### Finding the strain along [001] under uniaxial stress that gives PbTiO3 (I4/m) the wanted minimum direct gap

Goal: find the strain along [001] under uniaxial stress at which the minimum direct gap of PbTiO3 (I4/m) is 2.46 eV, give or take 0.01 eV. The calculations are done with PBE in VASP. Only a fixed set of settings is available for runs, namely -2, -1, 0, +1 and +2 %.

At 0 %, the first calculation gives 2.41 eV. That falls short of the target. To see which way to go we need a second run, at -2 %, and it gives 2.54 eV. A straight line through the last two runs reaches the target at about -0.8 %. The nearest available setting is -1 %, which gives 2.47 eV. With that, the result is inside the tolerance and no further runs are needed.